The aim is to find the pressure giving Ta3WC4 (R-3m) a volume per atom of 10.59 Å³, accurate to 0.03 Å³. Each run is a PET-OMAD-S calculation in UPET 0.3.1. The runs are restricted to 0, 5, 10 and 20 GPa. No other settings can be used.

A first calculation at 20 GPa yields 10.18 Å³.

The current value is too low. It is known that pressure lowers the volume per atom, so 5 GPa is the sensible next step. The run at 5 GPa gives 10.60 Å³.

That is within the tolerance, and the search is complete.